To find which of 11 crystals that contain tin has a minimum direct gap of 0.719 eV within 0.030 eV, candidates are calculated one at a time with PBEsol in GPAW. Structural relaxation was done beforehand with PBE+D3(BJ), a different method from that of the calculations themselves. The mean atomic mass of each candidate is already known and is listed below:

| candidate | structure | mean atomic mass (u) |
|---|---|---|
| Sn3SeS5 | P3m1 | 66 |
| Hf2SnSe6 | P-3m1 | 106 |
| SnSeS | C2/m | 77 |
| ZnSn3O4 | P4mm | 61 |
| SnSe2 | CdI2 type | 92 |
| ZnCdSn2O4 | I4mm | 60 |
| SiSn3Se6S2 | P-3m1 | 77 |
| ZnCd2SnO4 | Amm2 | 59 |
| SnCl4 | P2/c | 52 |
| PtSnS4 | P2/m | 74 |
| Sn5Se9S | P3m1 | 89 |

Earlier results for crystals that contain tin show that those with a higher mean atomic mass mostly have a smaller minimum direct gap. This guides the choice of the next candidate.

1. For the first candidate, SnCl4, the result is 2.249 eV.
2. Since the value is too high, the search turns to a higher mean atomic mass, choosing SnSe2 (92 u). It gives 0.723 eV.

This is the crystal the search was looking for, found after two runs.